Here the aim is to adjust the biaxial strain in the (10-10) plane until the strain normal to the plane of ZnCdTeSe (R3m) comes within 0.200 % of -1.252 %. Each run is a calculation with Stillinger-Weber in LAMMPS 22 Jul 2025. It should be kept in mind that runs are possible at -2.4, -1.2, +1.2 and +2.4 % and at no other settings.

We begin at -2.4 % and obtain 2.262 %. The value so far is too high. We know that a crystal that is stretched in a plane usually gets thinner across it, so the next setting to try is -1.2 %. It gives 1.109 %. The last two runs define a straight line, which crosses the target at approximately +1.3 %. At the nearest available setting, +1.2 %, we obtain -1.120 %. With this result the target is met within the tolerance. In total the search required three runs.